Using PBEsol in the unnamed code, we calculate the net spin moment per atom of 10 films with (10-11) faces one at a time until one reaches 0.65 μB, within 0.04 μB. Earlier calculations give the mean nearest-neighbour distance of each candidate:

```
candidate	crystal structure	film	mean nearest-neighbour distance (Å)
Gd2SeO2(10-11)	P-3m1	6.0 Å	2.2647
Ni(10-11)	R-3m	10.5 Å	2.4121
Fe4GeSn3(10-11)	–	8 Å, Ge at the surface	2.4853
Ti9N2O7(10-11)	–	7 Å, N at the surface	1.9396
Fe2O3(10-11)	R-3c	5.8 Å	1.8048
CrB2(10-11)	P6/mmm	5.8 Å	1.8309
FeSn(10-11)	–	8 Å, Sn at the surface	2.5377
InFe4Sn3(10-11)	–	8 Å, In at the surface	2.5423
CoRh(10-11)	R-3m	4.5 Å	2.4287
FeNi2Pt2(10-11)	R-3m	6.9 Å	2.4501
```

Earlier results for films with (10-11) faces show that those with a larger mean nearest-neighbour distance mostly have a larger net spin moment per atom. We use this to guide the choice.

1. For InFe4Sn3(10-11), our first candidate, the net spin moment per atom is 1.03 μB.
2. The value is too high. Next comes Ni(10-11), whose mean nearest-neighbour distance of 2.4121 Å is smaller, and it gives 0.67 μB.

So this is the crystal we want. The search takes two runs in total.